Finding the right transverse speed of sound among crystals that contain aluminium

The goal was to find, among 11 crystals that contain aluminium, a crystal with a transverse speed of sound of 3.8 km/s, give or take 0.1 km/s. Candidates were calculated one by one with MACE-MPA-0 in MACE. The known mean atomic mass of the candidates is shown in the following table.

```
candidate    structure  mean atomic mass (u)
Lu2ScAlO6         C2/m                    52
Al3GaIn2N6          P1                    39
AlCu2Au           Pmmm                    88
Al3AsP2           P3m1                    36
ScAlIn2N4          R3m                    45
Al2Mo           P6/mmm                    50
Al5Ga3As7P          Cm                    56
AlGa3SbP3         P3m1                    56
ScAl3Ga4O12         P1                    30
Sr3Al2O6        I4/mmm                    38
Ti3Al2Cu2         I4mm                    46
```

Earlier results for crystals that contain aluminium showed that those with a higher mean atomic mass mostly had a lower transverse speed of sound, and this guided the choice.

The search began with ScAl3Ga4O12, which gave 4.1 km/s.

The value was too high, pointing to a higher mean atomic mass. The next candidate, Al3AsP2 with 36 u, gave 3.8 km/s.

This crystal met the target, and the search ended there.